### CuBr (zinc blende): the biaxial strain in the (111) plane required for a given density

Calculations with PBE in CP2K 2026.2 were used to find the biaxial strain in the (111) plane at which CuBr (zinc blende) has a density of 4.92 g/cm³, within 0.01 g/cm³. The settings at which runs are possible are limited to -1, 0, +1 and +2 %.

The search was started at 0 %, where 4.95 g/cm³ was obtained. So far the value is too high. The next setting, +1 %, was picked on the side indicated by the fact that stretching a crystal usually lowers its density, and it gave 4.90 g/cm³. The search ended without a suitable setting. The results for 0 % and +1 %, which are neighbours among the available settings, enclose the target of 4.92 g/cm³, yet both lie outside the tolerance. +1 % comes closest, at 4.90 g/cm³, and linear interpolation between the two gives about +0.6 % for the target.